# Target band gap in crystals that contain hafnium

Which of 9 crystals that contain hafnium has a band gap of 5.09 eV, within 0.20 eV? The band gap is calculated with vdW-DF-cx in SIESTA, one candidate at a time. For each candidate, the mean nearest-neighbour distance is known from earlier calculations. The table shows these values.

| candidate | structure | mean nearest-neighbour distance (Å) |
|---|---|---|
| ZrHfN2 | C2/m | 2.26 |
| ZrHfTi2O8 | P2 | 1.91 |
| HfTiO4 | Pnc2 | 1.91 |
| Hf3SnSe8 | C2/m | 2.64 |
| Ba2HfTiO6 | P4/mmm | 2.18 |
| HfSi2O6 | C222 | 1.67 |
| Sc2HfGeO7 | Cm | 1.89 |
| HfTiO4 | I4_1md | 1.97 |
| HfPtSi | Pnma | 2.56 |

Earlier results for crystals that contain hafnium show that a larger mean nearest-neighbour distance mostly goes with a smaller band gap. This guides the choice among these candidates.

For the first candidate, Hf3SnSe8, the band gap is 0.00 eV.

Below target. We move to a smaller mean nearest-neighbour distance and calculate HfSi2O6, at 1.67 Å. This gives 5.10 eV.

HfSi2O6 gives 5.10 eV and meets the target. The search needed two runs.